Target: a maximum zone-centre phonon frequency without LO shift of 374.86 cm⁻¹ for Si2Ge3Sn (I-4m2), with a tolerance of 1.00 cm⁻¹. We vary the biaxial strain in the (001) plane and calculate each case with LDA in CP2K 2026.2. The settings we can actually compute are 0, +1, +2 and +3 %, and no others.

The first run, at +1 %, gives 388.58 cm⁻¹.

Too high, and with a single point the direction is unclear. A second run at +3 % gives 375.18 cm⁻¹. That is inside the tolerance. No further runs are needed.